SiGeN2O (P2_1): finding the thickness of a film with (100) faces that gives the wanted band gap

Here we look for a thickness of a film with (100) faces that brings the band gap of SiGeN2O (P2_1) to 3.32 eV. The tolerance is 0.02 eV. The runs use r2SCAN in the unnamed plane-wave code. Only a fixed set of settings can be run: 4.8, 9.5, 14.3 and 19.1 Å.

We start at 14.3 Å. The result is 3.61 eV. This is above the target. One point alone shows no direction, so we add a run at 19.1 Å. It gives 3.66 eV.

This step took us further from the target. The next setting is 9.5 Å, on the other side. There we get 3.49 eV. That step went the right way, but not far enough. The next run is at 4.8 Å, further on. It gives 3.31 eV. This is close enough to the target of 3.32 eV, and we stop after four runs.